Finding the biaxial strain in the (0001) plane that gives Co3Pd (R-3m) a chosen mean nearest-neighbour distance

The aim is a mean nearest-neighbour distance of 2.448 Å for Co3Pd (R-3m), within 0.001 Å, and the setting to vary is the biaxial strain in the (0001) plane. Each run is a PBEsol calculation in VASP. My calculations are limited to the following settings: -3, -2, -1 and 0 %.

Starting at 0 %, I find 2.459 Å. The value so far is too high. Since stretching a crystal usually moves its atoms apart, I move to -1 %, which gives 2.454 Å. A linear estimate based on the last two runs points to about -2.2 %. At -2 %, the nearest available setting, the result is 2.448 Å. This is close enough to the target of 2.448 Å, and the search ends after three runs.